At which biaxial strain in the (0001) plane does the mean nearest-neighbour distance of Ta4VN5 (P-6m2) come to 2.207 Å, within 0.002 Å? This is answered by r2SCAN calculations carried out in GPAW. Runs are restricted to -1.6, -0.8, 0, +0.8 and +1.6 %, and no other settings can be used.

Starting at +0.8 %, the result is 2.197 Å. It is known that stretching a crystal usually moves its atoms apart. With the current value too low, +1.6 % was therefore chosen next, and 2.206 Å was obtained. This result lies within the tolerance of the target value, so no further runs were made.